### Looking for the right band gap among crystals of 5 elements

Among 13 crystals of 5 elements, we calculate the band gap of one candidate at a time with AM05 in SIESTA, looking for one within 0.200 eV of 3.471 eV. The structures themselves were not relaxed in these calculations. That step had been done earlier with PBEsol.

The mean atomic mass of every candidate is already known:

| candidate | structure | mean atomic mass (u) |
|---|---|---|
| Sr3LaTaAl3O12 | Amm2 | 43 |
| Na2BH4ClO4 | P4/nmm | 13 |
| NiPdPt2Si2Ge2 | Pm | 95 |
| Na2InH4ClO4 | P4/nmm | 22 |
| BaLaPbPO6 | F-43m | 61 |
| Ge2BiSbTe4Se | Cm | 118 |
| Na2AlH4ClO4 | P4/nmm | 15 |
| ScAlGaInO6 | R3 | 35 |
| Cs4NaLiSb2Cl12 | I4/mmm | 62 |
| Na2GaH4ClO4 | P4/nmm | 18 |
| BaAlGaH2O3 | P-62c | 36 |
| CoPdPt2Si2Ge2 | Pm | 95 |
| Cs4LiV2AgO8 | Cm | 55 |

For crystals of 5 elements, earlier results show that mean atomic mass and band gap tend to move in opposite directions: a higher mean atomic mass mostly means a smaller band gap. We use this to pick the next candidate.

The search begins with BaAlGaH2O3, giving 2.688 eV. That is too low, so the next pick has a lower mean atomic mass: Na2InH4ClO4, at 22 u. It gives 3.501 eV. So this is the crystal we set out to find, and it took two runs to get there.